To find the pressure at which the density of RbI (rock salt) comes to 3.860 g/cm³ within 0.040 g/cm³, we ran r2SCAN calculations in GPAW. Calculations could be set up at 0, 1.5, 3 and 4.5 GPa and at no other settings.

The first run, at 0 GPa, gave 3.489 g/cm³. Because pressure raises the density and the last result was too low, the next setting followed directly: 3 GPa. Its run gave 4.147 g/cm³. From a linear estimate through the last two runs, the target lay at about 1.7 GPa. We ran the nearest available setting, 1.5 GPa, and got 3.869 g/cm³. This was within the tolerance, so the search ended after three runs.